Calculations with HSE06@PBE in GPAW 26.7.0 are run on 9 films that contain hafnium in turn. The aim is an electron affinity of 1.469 eV. The tolerance is 0.200 eV. The calculations start from structures that had already been relaxed with LDA.

Earlier calculations give the band gap for every candidate. They are listed below.

```
candidate	crystal structure	film	band gap (eV)
HfSiC2(11-20)	P3m1	6.7 Å	2.0
HfSnS3(010)	Pnma	3.7 Å	3.0
HfSnO4(100)	Cmmm	13.4 Å	3.3
HfO2(100)	P4_2/nmc	7.1 Å	5.5
Li2HfO3(100)	C2/m	4.7 Å	5.9
CaHfO2F2(11-20)	R3m	3.7 Å	6.2
HfSiO4(010)	Cmmm	9.7 Å	3.1
ZrHfO4(010)	Pc	15.0 Å	5.4
SrHfN2(11-20)	R-3m	4.9 Å	1.2
```

Among films that contain hafnium, a larger band gap mostly goes with a smaller electron affinity. The search uses this to choose the next candidate. The search begins with CaHfO2F2(11-20), which gives an electron affinity of 1.223 eV. The value falls short of the target. A crystal with a smaller band gap is chosen next: Li2HfO3(100), at 5.9 eV. It gives 1.111 eV. Li2HfO3(100) breaks the expected tendency. Its result is further from the target than before. The band gap is therefore not the only factor. Since the value is too low, the next crystal needs a smaller band gap. ZrHfO4(010) has a band gap of 5.4 eV. Its calculated value is 2.842 eV. Fitting a straight line to the last two results gives a band gap of about 5.8 eV. Of the candidates left, HfO2(100) is closest, with 5.5 eV. It yields 1.391 eV. Its result matches the target of 1.469 eV within the tolerance. This crystal is the one sought.